Task: find the share of Al replaced by B that brings the density of GaAl3As4 (P-43m) to 4.8 g/cm³ (tolerance 0.1 g/cm³). Method: PET-MAD-S 1.6, program: UPET. The set of settings for which results can be obtained is limited to 0, 33.3, 66.7 and 100 %.

The search begins at 33.3 %, where the value is 4.4 g/cm³.

Since the value is below the target and one run gives no direction, the next run is at 66.7 %. The result is 4.8 g/cm³.

The result lies within the tolerance, and the search stops here, after two runs.